We look for the crystal among 13 crystals that contain cobalt whose mean nearest-neighbour distance is 2.01 Å, within 0.03 Å, and calculate the mean nearest-neighbour distance of one candidate at a time with MACE-MPA-0 in MACE 0.3.16.

We already know the mean atomic mass of every candidate and list it below.

| candidate | structure | mean atomic mass (u) |
|---|---|---|
| FeCoB2 | Cc | 34 |
| CoSiGe | P6_3/mmc | 53 |
| CoRh2O4 | spinel | 47 |
| CoNiPt2 | Cmmm | 127 |
| CoAg | Fdd2 | 83 |
| MnCo7 | Cmm2 | 58 |
| TaAlCoAg | F-43m | 94 |
| TiCo6Mo | P-6m2 | 62 |
| CoCuTe4 | P2_1/c | 105 |
| CoF2 | rutile | 32 |
| Co3Ni2Pt3 | R3m | 110 |
| Co6PbSb | P4/mmm | 85 |
| Sc2GaCo | P4/mmm | 55 |

Earlier results for crystals that contain cobalt show that those with a higher mean atomic mass mostly have a larger mean nearest-neighbour distance, and this guides the choice of the next candidate. A calculation for Co3Ni2Pt3, the first candidate, yields 2.55 Å. That is too high, so the next candidate has a lower mean atomic mass: CoRh2O4, at 47 u. It gives 2.02 Å. The search therefore ends with this crystal, after two runs.